### The density of Na (bcc) as a function of pressure, with a search for a target value

The question is which pressure brings the density of Na (bcc) to 1.57 g/cm³ within 0.03 g/cm³. I calculate this with PBEsol in VASP. I could only run the calculations at 0, 2, 4, 6 and 8 GPa.

The first run, at 2 GPa, gives 1.28 g/cm³. The value so far is too low. Since pressure raises the density, I moved to 6 GPa, which gave 1.55 g/cm³. This is within the tolerance, so I stopped after two runs.